Which biaxial strain in the (001) plane gives Co2Ni3Si10 (Immm) the wanted density

The task was to set the biaxial strain in the (001) plane so that Co2Ni3Si10 (Immm) had a density of 5.140 g/cm³, within 0.010 g/cm³. Calculations with PBEsol in VASP answered it. We could run the calculations at -2, -1, 0, +1 and +2 % and at no other settings.

First we tried 0 %. That gave 5.014 g/cm³.
So far the result was too low. It is known that stretching a crystal usually lowers its density. That pointed to -1 % as the next setting. The run gave 5.079 g/cm³.
We drew a straight line through the last two results. It hit the target near -1.9 %. We ran the closest setting, -2 %, and got 5.145 g/cm³.
That met the tolerance. The search was over after three runs.